Finding the biaxial strain in the (001) plane that gives CrCoAs (P4/nmm) its target density of states near the Fermi level

We want the biaxial strain in the (001) plane at which the density of states near the Fermi level of CrCoAs (P4/nmm) comes to 1.15 states/eV per atom, give or take 0.01 states/eV per atom. Calculations with PBEsol in SIESTA should tell us. The geometries were taken as relaxed with LDA, a different method from the one used for these results. Keep in mind that the calculations can only be done at 0, +1.5, +3 and +4.5 %.

Starting point: 0 %, which gives 0.94 states/eV per atom.
Too low at the very first setting, which was already at the edge of the range. So the search can only continue on one side, and +3 % is the next stop. It returns 1.05 states/eV per atom.
A linear estimate from the last two points puts the target near +5.7 %, so we run the closest setting, +4.5 %, and get 1.15 states/eV per atom.
That result is within the tolerance, which wraps up the search after three runs.

The table below lists every run from this memo in the order it was carried out.

```
strain (%)  DOS within 0.2 eV of the Fermi level (states/eV per atom)
0                                                                0.94
3                                                                1.05
4.5                                                              1.15
```